One at a time, candidates from 13 crystals that contain tellurium are calculated with PBEsol in GPAW until one shows a minimum direct gap of 1.232 eV, within 0.050 eV. The table below lists the formation energy of each candidate, taken from calculations made earlier.

| candidate | structure | formation energy (eV/atom) |
|---|---|---|
| NaCuTe | P4/nmm | -0.463 |
| Li2AlGaTe4 | Pc | -0.620 |
| Ba2MgTe3 | P-6 | -1.081 |
| NaInTe2 | I4/mcm | -0.558 |
| Zn4TeSe3 | Pmm2 | -0.588 |
| Cd4Te3Se | P-4m2 | -0.416 |
| Mg3Te2S | P-3m1 | -0.983 |
| MgZn4CdTe6 | C2 | -0.459 |
| Cd4Pb2Te3Se3 | P3m1 | -0.346 |
| Mg3ZnCd4Te8 | I-4m2 | -0.540 |
| Zn2TeSe | P-4m2 | -0.514 |
| AlGaAg2Te4 | Pc | -0.264 |
| Rb2TeO3 | C2/m | -1.525 |

Previous results for crystals that contain tellurium show formation energy and minimum direct gap mostly moving in opposite directions, those with a higher formation energy having a smaller minimum direct gap. This guides the selection.

For AlGaAg2Te4, the first candidate, the calculated minimum direct gap is 0.559 eV.

The result is too low. The next candidate therefore has a lower formation energy: Mg3ZnCd4Te8, at -0.540 eV/atom, which gives 1.187 eV.

The result agrees with 1.232 eV within the tolerance, which identifies this crystal as the one sought.